### Finding the share of Cu replaced by Ag at which CuCSN (R3m) reaches a target mean nearest-neighbour distance

At which share of Cu replaced by Ag does the mean nearest-neighbour distance of CuCSN (R3m) reach 1.48 Å, within 0.01 Å? This question is answered by calculations with HSE06 in the unnamed plane-wave code. Each run must use one of the following settings: 0, 33.3, 66.7 and 100 %.

A first calculation is made at 100 %. The result is 1.55 Å.

An initial value above the target, obtained at the limit of the range, left settings on only one side to try. Next was 66.7 %: 1.53 Å.

Since the previous step did not go far enough, the search continues at 0 %, with the result 1.48 Å.

The result falls within the tolerance, and the search stops after three runs.